The search here runs through 9 crystals of space group P6_222, looking for a density of 9.744 g/cm³ within 0.100 g/cm³. Each candidate is calculated in turn with PBE, using VASP.

Already on hand for all candidates is the mean atomic mass, given below.

```
candidate,mean atomic mass (u)
CdSe,96
MgGeC2,30
NbSi2,50
InP,73
MoSi2,51
B2Br,34
WSi2,80
BP,21
MgO,20
```

Guided by earlier results for crystals of space group P6_222, the search relies on the finding that those with a higher mean atomic mass mostly show a higher density. A calculation for MgO opens the search and yields 3.098 g/cm³. To bring the value up, a crystal with a higher mean atomic mass is chosen: WSi2, at 80 u. It gives 9.758 g/cm³. This crystal fits, and the search ends here.